## Finding the pressure at which Si5SnPbC5 (P3m1) has the desired lattice parameter c

Calculations with LDA, run in VASP, are used to find the pressure that gives Si5SnPbC5 (P3m1) a lattice parameter c of 18.9543 Å within 0.0200 Å. Calculations are possible at 0, 1, 2 and 4 GPa and at no other settings.

The search begins at 0 GPa, with a result of 19.1104 Å. It is known that pressure usually shortens the lattice parameters. With the current value too high, this points to 2 GPa as the next setting, which gives 18.8507 Å. The last two runs, joined by a straight line, point to about 1.2 GPa. At 1 GPa, the nearest setting available, the result is 18.9455 Å. This value meets the tolerance, and no further runs are needed.